**Worked example: choosing from crystals that contain phosphorus by minimum direct gap**

Here we search 9 crystals that contain phosphorus for a minimum direct gap of 1.41 eV, allowing 0.06 eV either way. Every calculation is a GLLB-SC run in GPAW 26.7.0, made for one candidate before moving on. The crystal structures had been relaxed beforehand with r2SCAN. Each candidate's mean atomic mass is available in advance, and the values are set out below.

| candidate | mean atomic mass (u) |
|---|---|
| InP (zinc blende) | 72.90 |
| LiMgP (half-Heusler) | 20.74 |
| B2AsP (Cm) | 31.88 |
| GaIn3P4 (Amm2) | 67.26 |
| AlInP2 (R3m) | 50.94 |
| SiSnPb2P4 (I-4) | 85.64 |
| AlIn2P3 (Imm2) | 58.26 |
| Mg3P2 (Pn-3m) | 26.97 |
| Al2AsP (Pmn2_1) | 39.96 |

Among crystals that contain phosphorus, a higher mean atomic mass has mostly gone with a smaller minimum direct gap in earlier results, and this guides which candidate to try.

Take LiMgP first. Its calculated minimum direct gap is 4.16 eV.

Too high, so a higher mean atomic mass is wanted. We take SiSnPb2P4 (85.64 u), which yields 0.82 eV.

A linear estimate from the last two results points to a mean atomic mass of roughly 74.18 u. Among those not yet tried, InP lies nearest with 72.90 u, and we obtain 1.37 eV.

This is the crystal that meets the target of 1.41 eV, and we stop after three runs.